So for WMo2TeO12 (Cm), we're looking for the biaxial strain in the (001) plane where the band gap comes out at 2.33 eV, within 0.02 eV. The runs are GLLB-SC, done in GPAW. One thing to know: the crystal structures came from an earlier relaxation with PBEsol. We can't pick any setting we like. We can run at -1.5, -1, -0.5 and 0 %, and only there.

First run: 0 %. Result: 2.22 eV. Too low at the extreme setting. So we can drop that end and look only the other way. -1 % is next. The result is 2.46 eV. Put a straight line through those two points. The target sits at roughly -0.46 %. We run -0.5 %, the nearest setting, and get 2.34 eV. That is inside the tolerance. We end the search after three runs.